At which pressure does the lattice parameter c of ZrHfPb2O6 (P4/mmm) reach 8.28 Å, within 0.01 Å? We answer this with MACE-MPA-0+D3(BJ) calculations in MACE. Only the settings 0, 3, 6 and 9 GPa can be computed, and the search is restricted to them.

The search begins at 0 GPa, which gives 8.33 Å.

So far the result is too high. It is known that pressure usually shortens the lattice parameters. This points to 3 GPa as the next setting, which yields 8.28 Å. That meets the target of 8.28 Å within the tolerance. The search ends after two runs.